## Finding the biaxial strain in the (0001) plane at which Ti4AlN3 (P6_3/mmc) reaches a chosen volume per atom

Here I looked for the biaxial strain in the (0001) plane that gives Ti4AlN3 (P6_3/mmc) a volume per atom of 11.042 Å³, allowing a deviation of 0.020 Å³. All runs used PET-OMAD-S+D3(BJ) in UPET. One thing to be aware of is that the setting cannot be varied freely. Runs are possible at 0, +1, +2 and +3 % and at no other values.

A first run at 0 % gives 10.695 Å³. The current result is too low, and stretching a crystal usually gives it more volume. Putting those two together, the next setting to try was +1 %. It gave 10.831 Å³. The last two points, joined by a straight line, hit the target at about +2.6 %. The nearest setting to that is +3 %, which comes out at 11.086 Å³. Since the target falls between the values at +1 % and +3 %, I tried +2 %, which lies in between. That gives 10.964 Å³. The search ends without a match. The target of 11.042 Å³ falls between the results for the neighbouring settings +2 % and +3 %, and both miss it by more than the tolerance. +3 % comes closest, with 11.086 Å³. Interpolating linearly, the target would be reached at roughly +2.6 %.